This section looks for the pressure that brings the minimum direct gap of Ga2InAs3 (Imm2) to 0.66 eV within 0.01 eV. Each run is an r2SCAN calculation in the unnamed plane-wave code. You can pick from 0, 0.5, 1, 1.5 and 2 GPa, and no other settings are possible for the runs.

Our starting point is 2 GPa, with a result of 0.71 eV.

The first run used the setting at one end of the range, and its result was already too high. That leaves only the settings on one side, so the next run uses 1 GPa, which gives 0.62 eV.

Fitting a straight line to the last two points gives about 1.44 GPa. The closest setting we can use is 1.5 GPa, with a result of 0.66 eV.

That falls within the tolerance, so the search is finished.

The table below lists every run described above, in the order in which it was made.

| pressure (GPa) | minimum direct gap (eV) |
|---|---|
| 2 | 0.71 |
| 1 | 0.62 |
| 1.5 | 0.66 |